The question is at which strain along [111] under uniaxial stress the uniaxial stress of TiV2 (cubic Laves) reaches 2.368 GPa, within 0.300 GPa. I answered it with MEAM calculations in LAMMPS. For this one, runs can be done at -1.5, -0.75, +0.75 and +1.5 % and nowhere in between.

At -1.5 % the result is -2.665 GPa. At this point the result is too low. The physics helps here: more stretching needs more tensile stress. So +0.75 % is the sensible next step, and it returns 1.300 GPa. A linear estimate from the last two runs says about +1.36 %. So the next run is at +1.5 %, the nearest available, giving 2.573 GPa. That meets the target within the tolerance, and the search ends here.